**Finding the biaxial strain in the (0001) plane that gives LaYAl2O6 (R32) its target mean nearest-neighbour distance**

This memo tracks a search: for LaYAl2O6 (R32), what biaxial strain in the (0001) plane brings the mean nearest-neighbour distance to 1.995 Å within 0.001 Å? Each run uses PBEsol in Quantum ESPRESSO 7.5. For this study, runs are limited to -0.8, 0, +0.8 and +1.6 %, with nothing in between.

Starting point: 0 %, which gives 1.985 Å.

So far the result is too low. We know that stretching a crystal usually moves its atoms apart, so that points to +0.8 % as the next setting. It gives 1.994 Å.

The search ends here, since this is within the tolerance. Total: two runs.